This search asks which pressure gives MgSnN2 (R3m) a volume per atom of 13.864 Å³, within 0.050 Å³. The calculations are done with WC in Quantum ESPRESSO 7.5. Runs can be done at 0, 2.5, 5, 7.5 and 10 GPa, but not at any setting in between or beyond.

We start at 0 GPa and get 14.130 Å³.

Physics helps here: pressure lowers the volume per atom. As the current value is too high, we move to 5 GPa. The result is 13.600 Å³.

A straight line through the last two runs reaches the target at about 2.5 GPa. The nearest available setting is 2.5 GPa, which gives 13.851 Å³.

That falls close enough to 13.864 Å³, and the search is done.